# Which share of Sb replaced by As gives Al8In2Sb5P5 (Cm) the lattice parameter a we want?

The task is to find the share of Sb replaced by As at which Al8In2Sb5P5 (Cm) has a lattice parameter a of 21.649 Å, within 0.040 Å, using PBEsol calculations in CP2K. The search is confined to 0, 20, 60, 80 and 100 %, as these are the only settings at which runs can be made.

The first run, at 60 %, gives 21.303 Å.

That is too low, and one run does not show which way to go, so a second run is made at 80 %. It gives 21.094 Å.

The last two points, joined by a straight line, suggest about 27 %. Taking the nearest setting, 20 %, the result is 21.622 Å.

This lands close enough to the target of 21.649 Å, and the search stops there.